**The volume per atom of crystals that contain germanium: a search for a given value**

Among 14 crystals that contain germanium, a crystal with a volume per atom of 13.8 Å³ within 0.4 Å³ is sought. The candidates are calculated one after another with PBEsol in VASP 6.6.1.

The table below lists the known mean atomic mass of each candidate.

```
candidate,structure,mean atomic mass (u)
WMoGe,P3m1,117.5
Nb2V2SiGe,P4mm,64.7
NbCrGe,P3m1,72.5
EuGeN2,P3m1,63.2
Ba4Ge2Te3Se4S,Pm,101.8
ZrCuGe2,P4/nmm,75.0
CaCd3Ge,P4/nmm,90.0
NbCrGe,P-62m,72.5
Ti4Si3Ge,Pmmm,43.5
Si2Ge3Pb2C,Fmm2,87.6
ZrSi2GeN4O2,P1,30.8
Co8Si7Ge,R3,46.3
TiGe4SnO8,P2/m,41.8
Ba2SiGeN4,I-4,53.9
```

Earlier results for crystals that contain germanium show that those with a higher mean atomic mass mostly have a larger volume per atom. This trend was used to guide the choice of candidates. Calculation of WMoGe as the first candidate yields 15.4 Å³. The result lies above the target. Accordingly, Ba4Ge2Te3Se4S, whose mean atomic mass of 101.8 u is lower, is calculated next and gives 31.8 Å³. The value for Ba4Ge2Te3Se4S does not follow the rule of thumb and lies further from the target. Other factors besides the mean atomic mass must therefore play a role, and the search goes on. To lower the result, a crystal with a lower mean atomic mass is selected: ZrSi2GeN4O2 (30.8 u). Its calculation yields 13.7 Å³. This crystal is therefore the one that was sought, and the search was concluded after three runs.